The task is to identify which of 10 crystals of four elements has a Debye temperature of 670.2 K within 20.0 K. Candidates are calculated one after another with PET-OMat-S, using UPET. Values of mean nearest-neighbour distance from earlier calculations are given below for all candidates.

| candidate | structure | mean nearest-neighbour distance (Å) |
|---|---|---|
| Al2In3Bi2As3 | R3m | 2.654 |
| CsLaSn2S6 | P4/mmm | 2.731 |
| TaNb2V3N6 | P-6 | 1.994 |
| FeCoRuGe | P3m1 | 2.482 |
| Y3Au3SeS5 | R3 | 2.590 |
| LaFeRu2O6 | R3 | 2.065 |
| Sc2ZrHf5N2 | Amm2 | 2.382 |
| TiCoPd3Si10 | R3m | 2.436 |
| Ti2Co3PtSi2 | Pm | 2.389 |
| Sc2Al2InN5 | C2/c | 2.111 |

For crystals of four elements, a larger mean nearest-neighbour distance has been found in earlier results to go mostly with a lower Debye temperature, and the selection was guided accordingly.

1. The calculation for Sc2ZrHf5N2, chosen as the first candidate, gives 317.3 K.
2. This result is too low, so a crystal with a smaller mean nearest-neighbour distance is taken next: TaNb2V3N6, with a mean nearest-neighbour distance of 1.994 Å. It gives 667.4 K.

This is within the tolerance of the target, 670.2 K, and this crystal is therefore identified as the one sought. The search ended after two runs.